Which of 9 films with (100) faces reaches an electron affinity of 2.9 eV, within 0.1 eV? Each candidate is calculated in turn with PBE in the unnamed plane-wave code.

For each candidate the band gap is known from earlier calculations and appears in the following table.

```
candidate        crystal structure             film  band gap (eV)
Sr2ZrHfO6(100)                I4/m            5.8 Å            3.5
Ge4Sn(100)                    C2/m  6.1 Å, H-capped            1.1
B2Te5(100)                    I4/m           12.0 Å            0.6
GdScO3(100)                   Pnma            8.7 Å            2.9
Ga2InAs3(100)                 Imm2           10.2 Å            0.8
LaAgSO(100)                 P4/nmm            4.1 Å            1.4
Sc3GaN4(100)                I4/mmm            9.0 Å            1.0
Pb6Te2SeS3(100)               C2/m           13.2 Å            1.0
ZnHg2TeS2(100)                Imm2            4.3 Å            1.6
```

Since earlier results for films with (100) faces mostly pair a larger band gap with a smaller electron affinity, the search is steered accordingly. The search starts with B2Te5(100), which gives 4.4 eV. Since the result lies above the target, the next candidate should have a larger band gap. The choice is GdScO3(100) (2.9 eV), giving 2.9 eV. The result meets the target of 2.9 eV within the tolerance, so this is the crystal sought.